The question taken up next concerns Ti3TaSi8 (Cm): which strain along [010] under uniaxial stress gives it a mean nearest-neighbour distance of 2.520 Å, to within 0.001 Å? It is settled by calculations with SevenNet-l3i5 in SevenNet. Calculations are available at 0, +1.2, +2.4 and +3.6 % and at no other settings.

A first calculation is made at 0 % and returns 2.505 Å. So far the result is too low. It is known that stretching a crystal usually moves its atoms apart, and this points the search toward +2.4 %. The value there is 2.520 Å. Here the result agrees with the target of 2.520 Å to within the tolerance, and the search closes after two runs.